# How the biaxial strain in the (0001) plane can bring VWTe3Se (P3m1) to a wanted maximum atomic spin moment

The aim of this part is to find the biaxial strain in the (0001) plane at which the maximum atomic spin moment of VWTe3Se (P3m1) reaches 0.95 μB, to within 0.01 μB, using optB88-vdW calculations in SIESTA. These calculations start from crystal structures which had been relaxed with rev-vdW-DF2 beforehand. Only the settings -1.2, 0, +1.2 and +2.4 % were available for the runs.

The search begins at 0 %, where the result is 0.99 μB. As the value so far is too high and one run gives no direction, a second calculation at +1.2 % was carried out, with the result 1.01 μB. The previous step went the wrong way, and so the next run at −1.2 %, on the other side, gives 0.95 μB. This meets the target of 0.95 μB within the tolerance, which brought the search to an end.

Every run described in this section appears in the table below, ordered from first to last.

```json
[
  {"strain (%)": 0, "max. spin moment of an atom (μB)": 0.99},
  {"strain (%)": 1.2, "max. spin moment of an atom (μB)": 1.01},
  {"strain (%)": -1.2, "max. spin moment of an atom (μB)": 0.95}
]
```